The 10 candidates are crystals with the antifluorite structure, and the aim is a Fermi velocity of 8.377 ×10⁵ m/s within 0.200 ×10⁵ m/s. Calculations use PBE in CP2K, one candidate per run.

Earlier calculations give the following values of mean nearest-neighbour distance for the candidates.

```
candidate  mean nearest-neighbour distance (Å)
Hg2Pt                                     2.83
In2Pt                                     2.81
Ru2P                                      2.41
Pt2Si                                     2.49
Ni2Si                                     2.30
Pd2Si                                     2.49
Ga2Pt                                     2.61
Al2Pd                                     2.58
Al2Pt                                     2.57
Al2Ru                                     2.54
```

Previous results for crystals with the antifluorite structure indicate that a larger mean nearest-neighbour distance mostly comes with a higher Fermi velocity. Candidates were chosen with this in mind. The first candidate is Ni2Si, with a Fermi velocity of 4.269 ×10⁵ m/s. Too low. Next comes Al2Pt, whose mean nearest-neighbour distance is larger (2.57 Å). Result: 9.882 ×10⁵ m/s. Above target, so the next candidate has a smaller mean nearest-neighbour distance: Pt2Si at 2.49 Å, giving 4.999 ×10⁵ m/s. Linear estimate: a mean nearest-neighbour distance of about 2.55 Å. Nearest remaining candidate: Al2Ru, at 2.54 Å. Result: 7.407 ×10⁵ m/s. The search ends without a match. From the results so far and the rule of the search, the wanted crystal should have a mean nearest-neighbour distance between 2.54 Å and 2.57 Å, but none of the untried candidates falls in that range. The closest result was that of Al2Ru, at 7.407 ×10⁵ m/s.